We look among 9 crystals of space group I-42d for one with a band gap of 0.97 eV, within 0.08 eV. Each candidate is calculated separately with PBEsol in Quantum ESPRESSO. Previous calculations have already given the formation energy of all candidates, summarised below.

```
candidate,formation energy (eV/atom)
CdGeP2,-0.0941
ZnBeO2,-2.1150
SnTe2,-0.0381
LiInSe2,-0.8394
CdGeAs2,-0.0496
CdGeN2,-0.0864
GaAgTe2,-0.2120
MgCdS2,-1.0253
SnSe2,-0.2623
```

What we know from crystals of space group I-42d is that a higher formation energy tends to come with a smaller band gap. The choice of candidates follows from this. The first calculation, for ZnBeO2, gives 2.73 eV. The value exceeds the target. Next is LiInSe2, with a higher formation energy, namely -0.8394 eV/atom. The calculation gives 1.59 eV. Drawing a straight line through the last two results, we expect the target at a formation energy of roughly -0.1457 eV/atom. We take CdGeP2 (-0.0941 eV/atom) and obtain 0.80 eV. From the last two results, a linear estimate gives a formation energy of about -0.2545 eV/atom. Among the crystals not yet calculated, SnSe2 is closest with -0.2623 eV/atom. Its result is 0.98 eV. That makes it the crystal we set out to find.